At which biaxial strain in the (0001) plane does the density of ZrHfAl4C5 (R3m) come to 5.302 g/cm³, within 0.010 g/cm³? Calculations with r2SCAN, run in VASP, are used to settle this. Calculations are limited to a fixed set of settings, namely 0, +1, +2 and +3 %.

A first calculation at 0 % yields 5.561 g/cm³. The value obtained so far is too high. Because stretching a crystal usually lowers its density, the search moves to +2 %, which gives 5.386 g/cm³.

A straight line through the last two runs reaches the target at about +3.0 %. The nearest available setting is +3 %, which gives 5.301 g/cm³. This result lies within the tolerance around the target of 5.302 g/cm³, so the search stops here after three runs.